### Using biaxial strain in the (001) plane to adjust the band gap of Mg2ZnCdSeS3 (Cm)

For Mg2ZnCdSeS3 (Cm), the band gap depends on the biaxial strain in the (001) plane. We look for the setting that gives 3.817 eV, within 0.006 eV, using GLLB-SC in GPAW. Before these calculations, each structure had been relaxed with r2SCAN. The choice is restricted. Runs are possible at -2.4, -1.2, 0, +1.2 and +2.4 %, and not at values in between.

The search begins at −1.2 %, and this run gives 3.799 eV.
This falls short of the target. A single run cannot tell us which way to move, so we add a run at 0 %. It gives 3.762 eV.
The last change went the wrong way. The next setting, −2.4 %, lies on the other side and yields 3.814 eV.
This meets the target of 3.817 eV within the tolerance. The search took three runs.